This search covers 9 point defects in crystals that contain nitrogen. It looks for a maximum gap near the Fermi level of 0.42 eV, within 0.10 eV. Each run is a PBEsol calculation in SIESTA 5.4.2 for a single candidate.

Earlier calculations give the change in volume per atom for every candidate. The table lists them.

| candidate | crystal structure | defect | change in volume (%) |
|---|---|---|---|
| Ba2H3NO6 | P-62m | La-doped, cell of 24 atoms | −6.3 |
| SiC2N4 | Pn-3m | Ge-doped, cell of 56 atoms | −7.1 |
| RbScCdN2 | P-4m2 | 16.7% Ti | 0.4 |
| BN | wurtzite | C-doped, cell of 36 atoms | 0.8 |
| ScInN2 | R-3m | 14.3% Zr, +1.2% biaxial strain in the (0001) plane | 0.9 |
| Sc3In2N5 | C2/m | Ti-doped, cell of 30 atoms | −0.9 |
| Al2B3PN4 | Imm2 | 6.67% Si | 1.5 |
| Sc5Al2N7 | I-4m2 | 14.3% C | 2.2 |
| ZnSiN2 | P3m1 | 11.1% In, −0.75% biaxial strain in the (0001) plane | 1.2 |

Among point defects in crystals that contain nitrogen, a larger change in volume per atom mostly goes with a smaller maximum gap near the Fermi level. Earlier results show this. The search uses it as a guide. The first calculation is for Al2B3PN4 with 6.67% Si. The result is 0.64 eV. Since the value is too high, Sc5Al2N7 with 14.3% C follows. Its change in volume per atom of 2.2 % is larger. The calculation gives 0.40 eV. This crystal matches the target of 0.42 eV. The search is complete after two runs.